Tuning NbPO5 (P4/nmm) to a chosen band gap by varying the biaxial strain in the (001) plane

This search asks which biaxial strain in the (001) plane gives NbPO5 (P4/nmm) a band gap of 3.79 eV, within 0.01 eV. The calculations are done with r2SCAN in VASP. Structural relaxation was done in a separate step with PBE, ahead of these calculations. Runs can be done at -3, -2, -1 and 0 %, but not at any setting in between or beyond.

The search begins at 0 %, with a result of 3.69 eV.

The value from the first run, taken at one end of the settings, is too low. Settings on one side are all that is left to try. Next comes -2 %, giving 3.87 eV.

A straight line through the last two runs reaches the target at about -1.1 %. The nearest available setting is -1 %, which gives 3.78 eV.

That meets the target of 3.79 eV. The search is complete after three runs.